We look among 13 crystals of space group P3m1 that contain selenium for one whose band gap equals 0.372 eV to within 0.060 eV. Each candidate in turn receives an r2SCAN calculation in GPAW 26.7.0. We take the crystal structures from relaxations carried out beforehand with PBEsol. Each candidate comes with a known mean atomic mass, listed here.

```
candidate   mean atomic mass (u)
Zn3BeSeS3                     48
Zn6TeSe3S2                    68
Cd2HgTe2Se                   127
Cd3Se2S                       88
MgPbTeSe                     110
Hg4TeSeS2                    134
Cd2TeSe                      108
Cd3HgSeS3                     89
MgCd3Se2S2                    73
Cd2SeS                        84
Cd3PbSeS3                     90
Zn2TeSe                       84
Hg2TeSe                      152
```

The choice of the next candidate follows a trend seen in earlier results for crystals of space group P3m1 that contain selenium: a higher mean atomic mass mostly comes with a smaller band gap.

We take Zn6TeSe3S2 first and obtain a band gap of 0.910 eV.

Too high a value calls for a higher mean atomic mass. With 88 u, Cd3Se2S fits, and its calculation yields 1.100 eV.

The result for Cd3Se2S moves away from the target, against the rule of thumb, so the mean atomic mass is not all that counts. We continue the search. Since the result exceeds the target, the next candidate has a higher mean atomic mass. We take MgPbTeSe (110 u) and find 1.216 eV.

Against the rule of thumb, the result for MgPbTeSe moves away from the target. The mean atomic mass is thus only part of the picture, and we go on. Since the result exceeds the target, the next candidate has a higher mean atomic mass. We take Hg4TeSeS2 (134 u) and find 0.000 eV.

A straight line through the last two results puts the target at a mean atomic mass of about 127 u. Among the remaining candidates, Cd2HgTe2Se comes nearest (127 u), and it gives 0.361 eV.

With this crystal the search reaches its goal. It takes five runs in all.